At which pressure does the band gap of AlCuO2 (P6_3/mmc) reach 3.66 eV, within 0.01 eV? Calculations with GLLB-SC in GPAW answer this. All calculations start from structures relaxed with PBEsol. Results can be obtained at 0, 5, 10 and 15 GPa only.

A first calculation at 0 GPa yields 3.41 eV.

At the extreme setting of the first run, the value is too low. This leaves settings on one side only. The search moves to 5 GPa. It gives 3.50 eV.

By a straight line through the last two results, the target lies at about 13.9 GPa. The nearest setting available is 15 GPa. There the result is 3.66 eV.

This meets the target of 3.66 eV. The search took three runs.